The question considered is which share of K replaced by Cs brings the mean nearest-neighbour distance of KCl (CsCl type) to 3.3486 Å, with a tolerance of 0.0070 Å. It is answered by LDA calculations in SIESTA. Results exist for the settings 0, 33.3, 50, 83.3 and 100 % only. Intermediate settings were not computed.

Starting at 50 %, the value obtained is 3.3338 Å. This is below the target. Since one run does not show which direction to take, a second run is made at 83.3 %, giving 3.3508 Å. The search therefore ends, having required two runs in total. Between the calculated points, the value of 3.3486 Å itself corresponds to approximately 79.0 %.